## CuAuSnBi (P3m1): tuning the in-plane stress through the biaxial strain in the (11-20) plane

We seek the biaxial strain in the (11-20) plane at which CuAuSnBi (P3m1) has an in-plane stress of -1.9 GPa. A deviation of 0.2 GPa is accepted. The in-plane stress is calculated with PBE, using GPAW 26.7.0. The choice of setting is limited. A run can be made at -2, -1, +1 and +2 % only.

The first setting is -1 %. It gives -0.9 GPa. So far the result is too high. It is known that more stretching needs more tensile stress. The search therefore moves to -2 %. The value there is -1.8 GPa. This lies within the tolerance of the target, so the search ends.